The question is this. Which of 8 crystals that contain titanium has a Fermi velocity of 8.42 ×10⁵ m/s, within 0.10 ×10⁵ m/s? The Fermi velocity is calculated for one candidate at a time, with PBEsol in SIESTA.

Earlier calculations give the volume per atom for every candidate. The following table lists them.

\begin{tabular}{lrr}
\hline
candidate & structure & volume per atom (Å³) \\
\hline
TiN & zinc blende & 11.8 \\
TiAl2W & P4/mmm & 15.5 \\
TiTaC2 & P-4m2 & 13.4 \\
TiAl2Mo & Pmmm & 15.4 \\
TiNbN2 & P4/mmm & 10.0 \\
Ti2AlAg & P3m1 & 16.4 \\
TiRh & CsCl type & 14.6 \\
TiTaCN & R3m & 10.3 \\
\hline
\end{tabular}

Among crystals that contain titanium, a larger volume per atom mostly goes with a lower Fermi velocity. We use this to guide the search.

The search starts with TiAl2W, which gives 3.45 ×10⁵ m/s.

The value is too low. A smaller volume per atom is called for, so TiNbN2 comes next (10.0 Å³). The result is 8.40 ×10⁵ m/s.

The search is complete after two runs. This is the crystal sought.